We want to find the biaxial strain in the (001) plane at which GaAlSb2 (Cm) has an in-plane stress of −2.6 GPa, give or take 0.2 GPa. To find it, we run AM05 in SIESTA 5.4.2. The set of possible runs is limited to -2, -1, +1 and +2 %.

Our first setting is +2 %, and it gives 2.1 GPa. The current value is too high. It is known that more stretching needs more tensile stress. Following that, the next setting is −1 %, with a result of −1.2 GPa. A linear estimate from the last two points puts the target near −2.3 %. So we go to −2 %, the closest available setting, and get −2.5 GPa. That meets the target of −2.6 GPa within the tolerance. The search took three runs in total.

Here are all the runs described above, in the order they were made.

| strain (%) | in-plane stress (GPa) |
|---|---|
| 2 | 2.1 |
| −1 | −1.2 |
| −2 | −2.5 |